Calculations with PBE in Quantum ESPRESSO 7.5 locate the biaxial strain in its plane at which the film height of NiPtO4 (single layer) comes to 1.780 Å, accepting a deviation of 0.007 Å. We compute this quantity only at 0, +1, +2 and +4 %.

The search begins at 0 %, which yields 1.919 Å. The search starts at one end of the range, where the value turns out too high. The remaining settings all lie on one side, and the run with +2 % returns 1.847 Å. Drawing a straight line through the two latest results places the target at about +3.9 %. At the nearest setting, +4 %, we find 1.779 Å. This run satisfies the tolerance and completes the search.